Goal: among 10 films with (100) faces that contain phosphorus, find one with an ionisation energy of 5.79 eV within 0.03 eV. Each candidate is calculated in turn with HSE06@PBE using GPAW. Structures used here were relaxed beforehand with PBE. Earlier calculations give the band gap of each candidate:

| candidate | crystal structure | film | band gap (eV) |
|---|---|---|---|
| GaInAsP(100) | Pmn2_1 | 8.3 Å | 1.8 |
| Al6Sb2AsP3(100) | C2 | 18.4 Å | 1.4 |
| GaIn2AsP2(100) | Imm2 | 4.2 Å | 2.5 |
| Al3B2P5(100) | Imm2 | 7.2 Å | 1.7 |
| GaIn2P3(100) | I-4m2 | 8.2 Å | 1.9 |
| Ga5SbP4(100) | Imm2 | 4.0 Å | 2.4 |
| LiP5(100) | Pna2_1 | 10.5 Å | 1.3 |
| Ga2InAsP2(100) | Imm2 | 4.0 Å | 2.5 |
| AlGa4P5(100) | I-4 | 17.4 Å | 1.9 |
| In5AsP4(100) | Imm2 | 4.2 Å | 2.4 |

The choice is guided by earlier results for films with (100) faces that contain phosphorus: where the band gap is larger, the ionisation energy is mostly higher too.

The first candidate is Al6Sb2AsP3(100), and its ionisation energy comes out as 5.57 eV.

Too low. Turning to a larger band gap, the next candidate is GaInAsP(100) (1.8 eV), which gives 5.54 eV.

Against expectation, GaInAsP(100) lands further from the target. Clearly band gap alone does not decide, and the search continues. Since the result falls short of the target, AlGa4P5(100) follows, with a larger band gap of 1.9 eV, and yields 5.05 eV.

This time the rule fails: AlGa4P5(100) moves away from the target, so more than band gap is at play. The search proceeds. With the value too low, GaIn2AsP2(100) is tried next for its larger band gap of 2.5 eV. Result: 5.77 eV.

With a result matching 5.79 eV, this crystal is the one looked for. It took four runs.